## A search over biaxial strain in the (110) plane for a target density in Si (diamond)

Aim of this experiment: find the biaxial strain in the (110) plane that brings the density of Si (diamond) to 2.24 g/cm³ (tolerance 0.01 g/cm³). Method: SCC-DFTB, as implemented in DFTB+. For this question, only the settings -1.5, -0.75, 0, +0.75 and +1.5 % are open to us in the runs.

Run 1 is made at 0 %. Result: 2.29 g/cm³.

Known from physics: stretching a crystal usually lowers its density. With the current value too high, the search moves to +1.5 % and obtains 2.24 g/cm³.

This lies within the tolerance around the target of 2.24 g/cm³, so the search ends after two runs.